This section follows a search for the share of Zn replaced by Be that brings the volume per atom of Mg3Zn3Cd2S8 (Cmm2) to 21.76 Å³, with a tolerance of 0.10 Å³, based on PBEsol runs in VASP. Runs are available at 0, 33.3, 66.7 and 100 % and at no other settings, which means the setting in question can only be one of these.

The search begins at 66.7 %, where the result is 20.21 Å³. Since the value is too low and one run cannot indicate the direction, a second calculation is carried out at 0 %, with a result of 21.75 Å³. The result is within the tolerance of the target, which concludes the search.